The question addressed here is which pressure brings the volume per atom of SiC (Pnnm) to 10.350 Å³, to within 0.030 Å³, and it is answered by a series of PBEsol calculations with ABINIT 10.8.3. The setup permits computations at 0, 4, 8, 12 and 16 GPa, and no further settings are included in the series.

Starting at 4 GPa, we obtain 10.595 Å³. As the current result is too high and pressure lowers the volume per atom, the search continues on the side this indicates, with 12 GPa. That run gives 10.242 Å³.

A linear estimate based on the two latest runs puts the target near 9.6 GPa. Running at 8 GPa, the nearest available setting, we obtain 10.411 Å³. Between the neighbouring settings 8 GPa and 12 GPa the result passes the target of 10.350 Å³, but neither lies within the tolerance, so no setting is found. The nearest is 8 GPa, which gives 10.411 Å³. A linear interpolation between the two results reaches the target at roughly 9.4 GPa.